This search finds the biaxial strain in the (11-20) plane that gives Mg3ZnO4 (P3m1) an effective hole mass of 1.058 mₑ, within 0.009 mₑ. Each run is a PBEsol calculation in ABINIT. Only the settings -3, -1.5, 0, +1.5 and +3 % can be computed.

The search starts at 0 %, which gives 1.004 mₑ. The value lies below the target. With one point the direction is unknown, so a second run follows at +1.5 %, giving 1.002 mₑ. That moved away from the target, so the search turns to -3 % on the other side, which gives 1.077 mₑ. By a linear estimate the target lies at about -1.9 %. The run at -1.5 %, the nearest setting, gives 1.031 mₑ. Between -3 % and -1.5 % the result crosses 1.058 mₑ, yet neither setting falls within tolerance. The nearer of the two is -3 %, giving 1.077 mₑ. Interpolating linearly between them gives about -2.4 % for the target.